Target: a band gap of 1.82 eV, within 0.10 eV, among 15 crystals that contain gallium. Candidates are computed in turn with vdW-DF3-opt2 in Quantum ESPRESSO.

Each candidate's mean nearest-neighbour distance, taken from earlier calculations:

```
candidate	structure	mean nearest-neighbour distance (Å)
Al2GaAg3S6	P31m	2.4168
VGa	Cmcm	2.5157
Ga2In4As3N3	P3m1	2.2283
Ga2O3	R-3c	1.9348
GaN	rock salt	2.1222
Ga4SbP3	P-43m	2.4247
AlGaSbP	P3m1	2.4533
GaCd2AgSe4	I-42m	2.5095
GaInO3	P6_3/mmc	1.9988
GaN	wurtzite	1.9548
GaCo	CsCl type	2.4696
Al3Ga2InAs6	P3m1	2.4878
GaInSe3	P6_3/mmc	2.5970
AlGaPN	P3m1	2.0439
NaGaS2	I-42d	2.4103
```

The choice is guided by earlier results for crystals that contain gallium: a larger mean nearest-neighbour distance has mostly come with a smaller band gap.

The first candidate, VGa, gives 0.00 eV.

To go up, the next choice is AlGaPN, whose mean nearest-neighbour distance of 2.0439 Å is smaller. It gives 0.00 eV.

Since the result falls short of the target, the next candidate is chosen with a smaller mean nearest-neighbour distance. This is Ga2O3, with a mean nearest-neighbour distance of 1.9348 Å, and its calculation yields 2.52 eV.

Linear estimate: a mean nearest-neighbour distance of about 1.9651 Å. Nearest remaining candidate GaN (wurtzite) (1.9548 Å), result 1.76 eV.

That matches the target of 1.82 eV, so this is the crystal sought, found after four runs.